**Selection among crystals of two elements by transverse speed of sound**

Among 10 crystals of two elements, a crystal is sought whose transverse speed of sound is 1.901 km/s ± 0.080 km/s. Candidates are calculated one by one with r2SCAN in GPAW. The mean atomic mass of each candidate is already known and is listed below.

| candidate | structure | mean atomic mass (u) |
|---|---|---|
| AlNi | R-3m | 42.8 |
| LaAg | CsCl type | 123.4 |
| SrSi2 | P4_132 | 47.9 |
| ZnSe | wurtzite | 72.2 |
| RuAs2 | Pnnm | 83.6 |
| AlIr | CsCl type | 109.6 |
| HgTe | wurtzite | 164.1 |
| HfZn | CsCl type | 121.9 |
| PtS | P4_2/mmc | 113.6 |
| SrCl2 | fluorite | 52.8 |

Rule from earlier results, limited to crystals of two elements: a higher mean atomic mass mostly goes with a lower transverse speed of sound. This rule guides the choice.

Run 1: SrSi2, 3.206 km/s. Since the value lies above the target, AlIr is chosen for its higher mean atomic mass of 109.6 u. It yields 2.793 km/s. Too high. Next: HgTe, with a higher mean atomic mass (164.1 u). Result: 1.317 km/s. The result falls short of the target. The next candidate has a lower mean atomic mass: LaAg (123.4 u), giving 1.610 km/s. Since the value lies below the target, PtS is chosen for its lower mean atomic mass of 113.6 u. It yields 1.877 km/s. With this result the crystal matches the target of 1.901 km/s within the tolerance, and the search stops.